We search 15 crystals that contain oxygen for one with an effective hole mass of 2.627 mₑ, within 0.090 mₑ, computing candidates one by one with r2SCAN+rVV10 in VASP.

From earlier calculations, the minimum direct gap of every candidate is already known:

```
candidate           minimum direct gap (eV)
MgSc2O4 (I4/mmm)                        3.5
Ta2O5 (Cmmm)                            3.3
SrMgO2 (P4/mmm)                         2.6
CaCO3 (R-3c)                            5.8
ZrO2 (rutile)                           4.1
YAlO3 (P3m1)                            3.8
Na2NbSbO6 (R-3)                         3.4
YGaO3 (Pnma)                            4.8
HfTiPb2O6 (P4/mmm)                      2.0
NbSn2BiO6 (R3)                          2.6
GeO2 (Pbcn)                             2.6
Cu7AuO4 (P2/m)                          0.6
MoO3 (Pnma)                             3.1
ZnGeSn2O4 (Pm)                          2.1
Lu2Ge2O5 (P-3m1)                        1.0
```

For crystals that contain oxygen, earlier results mostly pair a larger minimum direct gap with a larger effective hole mass. Candidates are picked with this in mind.

A first run on HfTiPb2O6 yields 0.453 mₑ. Below target, so we choose a larger minimum direct gap. CaCO3 (5.8 eV) gives 2.615 mₑ. With this result, the crystal that was looked for is found after two runs.